In this exercise we ask at which biaxial strain in the (001) plane the minimum direct gap of Na3Ag3I2O2 (P-4m2) reaches 1.461 eV, within 0.001 eV. We answer the question with PBEsol calculations in VASP 6.6.1. Keep in mind that runs are available only at -2, -1, 0, +1 and +2 %, so the answer has to be one of these values.

At 0 %, where we start, the calculation gives 1.476 eV.

That is above the target, but one point is not enough to know in which direction to move. A second run at −2 % gives 1.539 eV.

This step took us the wrong way. On the other side, at +2 %, the calculation gives 1.458 eV.

Since the results at 0 % and +2 % bracket the target, the next run is at +1 %, in between, and gives 1.461 eV.

This lies within the tolerance of the target, so the search ends here.